Goal: among 12 crystals of space group P-6m2, one with a maximum zone-centre phonon frequency without LO shift of 1171 cm⁻¹, within 30 cm⁻¹. Candidates run one by one with PBE in VASP 6.6.1.

The mean nearest-neighbour distance of each candidate is known from earlier calculations.

```
candidate,mean nearest-neighbour distance (Å)
AlGaIn2O6,1.98
La2BeP2Te,2.52
Cu2PdSn,2.52
In3I2Br,3.44
TiSiO4,1.67
Lu2BeP2S,2.37
VWC2,2.05
Cd2BiCl,2.92
LaSb2As3,2.96
Na6BiAs,3.03
Cd2AsF,2.63
K3BrCl2,3.23
```

In earlier results for crystals of space group P-6m2, the maximum zone-centre phonon frequency without LO shift is mostly lower when the mean nearest-neighbour distance is larger. This is used to pick candidates.

First candidate: In3I2Br, maximum zone-centre phonon frequency without LO shift 96 cm⁻¹. That is too low, so the next candidate has a smaller mean nearest-neighbour distance: AlGaIn2O6, with 1.98 Å. It gives 694 cm⁻¹. The result is too low, so TiSiO4 follows, its mean nearest-neighbour distance smaller at 1.67 Å. Result 1165 cm⁻¹. This crystal meets the target of 1171 cm⁻¹ within tolerance. Search ends.